# Screening of crystals that contain aluminium by cohesive energy

The question is which of 11 crystals that contain aluminium has a cohesive energy of 3.171 eV/atom, within 0.060 eV/atom. Candidates were calculated one after another with Hartree-Fock using VASP. Prior to these calculations, the structures were relaxed with r2SCAN. For all candidates, the mean atomic mass is known in advance, as listed below.

\begin{tabular}{lr}
\hline
candidate & mean atomic mass (u) \\
\hline
GaAlN2 (P3m1) & 31.18 \\
AlPSe2S2 (C2) & 46.67 \\
InAlN2 (P-4m2) & 42.45 \\
AlN (zinc blende) & 20.49 \\
ZnAlPSe (R3m) & 50.58 \\
AlSb (P4\_2/mnm) & 74.37 \\
BeAl2SiAs4 (I-42m) & 48.84 \\
Al2In2As3P (Amm2) & 67.42 \\
AlInBP3 (Cm) & 40.92 \\
GaAlN2 (Pmc2\_1) & 31.18 \\
LiAlTe2 (P3m1) & 72.28 \\
\hline
\end{tabular}

The selection was guided by earlier results for crystals that contain aluminium, in which a higher mean atomic mass is mostly accompanied by a lower cohesive energy.

A value of 1.903 eV/atom was obtained for the first candidate, AlPSe2S2. Too low a result led to the choice of a crystal with a lower mean atomic mass, namely AlN (20.49 u), which yielded 3.830 eV/atom. This result is too high, so a candidate with a higher mean atomic mass was taken next: AlInBP3, with a mean atomic mass of 40.92 u. It gave 2.369 eV/atom. A crystal with a lower mean atomic mass was needed after this low value, and GaAlN2 (P3m1), at 31.18 u, was calculated, giving 3.169 eV/atom. With this, the sought crystal was found after four runs in total.